### Target surface energy in films with (11-20) faces: a candidate search

A surface energy of 2.4 J/m², with a tolerance of 0.1 J/m², is to be found among 13 films with (11-20) faces. Each candidate is calculated separately with PET-MAD-S 1.6 in UPET. The following table lists the previously calculated mean nearest-neighbour distance of each candidate.

| candidate | crystal structure | film | mean nearest-neighbour distance (Å) |
|---|---|---|---|
| GaInAsP(11-20) | R3m | 6.2 Å | 2.41 |
| Hg2SeS(11-20) | P3m1 | 8.5 Å | 2.52 |
| Ti4C3N(11-20) | R-3m | 6.1 Å | 2.00 |
| HfTiCN(11-20) | R3m | 9.4 Å | 2.09 |
| MgZn2Te3(11-20) | P3m1 | 6.5 Å | 2.62 |
| GaInF6(11-20) | R-3 | 7.8 Å | 1.88 |
| Sn2SeS(11-20) | R-3m | 4.2 Å | 2.66 |
| AgBr(11-20) | wurtzite | 17.4 Å | 2.65 |
| TaMoCN(11-20) | P-6m2 | 7.3 Å | 2.06 |
| AlCoO3(11-20) | R-3 | 7.2 Å | 1.83 |
| TaWN2(11-20) | P-6m2 | 8.7 Å | 2.12 |
| HfSiC2(11-20) | P6_3mc | 5.0 Å | 1.90 |
| AlGa2SbAs2(11-20) | P3m1 | 6.2 Å | 2.47 |

Previous results on films with (11-20) faces were used as a guide. For these, a larger mean nearest-neighbour distance has mostly been accompanied by a lower surface energy. The first candidate is Ti4C3N(11-20), for which a surface energy of 3.6 J/m² is obtained. The value is too high. A candidate with a larger mean nearest-neighbour distance, TaWN2(11-20) at 2.12 Å, was calculated next and yields 2.3 J/m². With the target of 2.4 J/m² matched within tolerance, the search ends at this crystal after two runs.